One at a time, candidates from 12 crystals of space group P-4m2 are calculated with LDA in SIESTA 5.4.2 until one shows a bulk modulus of 52.1 GPa, within 1.0 GPa. The table below lists the volume per atom of each candidate, taken from calculations made earlier.

| candidate | volume per atom (Å³) |
|---|---|
| AlInAs2 | 25.1 |
| Al2BiAs | 26.8 |
| Al2SbAs | 25.6 |
| Ga2AsP | 21.2 |
| Si2GeSn | 23.8 |
| FeCoTe2 | 20.1 |
| ZnSnAs2 | 24.9 |
| B2AsP | 12.5 |
| In2AsP | 26.5 |
| In2SbAs | 30.8 |
| GaAlSb2 | 28.5 |
| Al2AsP | 21.3 |

Earlier results for crystals of space group P-4m2 show that those with a larger volume per atom mostly have a lower bulk modulus. This relation guides the choice among the candidates. For Si2GeSn, the first candidate, the calculated bulk modulus is 72.0 GPa. Too high a result calls for a larger volume per atom. The choice falls on Al2BiAs, whose volume per atom is 26.8 Å³, and it gives 57.4 GPa. The last two results, joined by a straight line, point to a volume per atom of about 27.9 Å³. The next candidate is GaAlSb2, whose volume per atom of 28.5 Å³ comes closest, and it gives 56.1 GPa. Since the value is too high, In2SbAs is chosen next for its larger volume per atom of 30.8 Å³. It yields 52.7 GPa. This crystal meets the target, and the search ends after four runs.